We search among 10 crystals of space group F-43m that contain fluorine for one with a volume per atom of 20.98 Å³. A difference of 0.40 Å³ is allowed. Each candidate is calculated in turn with PBE in VASP. For each candidate we already know the mean atomic mass:

```
candidate,mean atomic mass (u)
NiCuF4,33
LaF5,39
YGeF5,37
BiCl4F,62
LaY4F,86
KZnF3,32
ZrBeF4,29
NaTa4F,128
Si5F,27
PdGeF4,43
```

The mean atomic mass helps us here. In earlier results for crystals of space group F-43m that contain fluorine, crystals with a higher mean atomic mass mostly also had a larger volume per atom.

Our first choice is YGeF5. The calculated volume per atom is 16.29 Å³. The result is too low. A crystal with a higher mean atomic mass should help. We choose BiCl4F, at 62 u, and get 20.97 Å³. This crystal meets the target of 20.98 Å³. The search ends after two runs.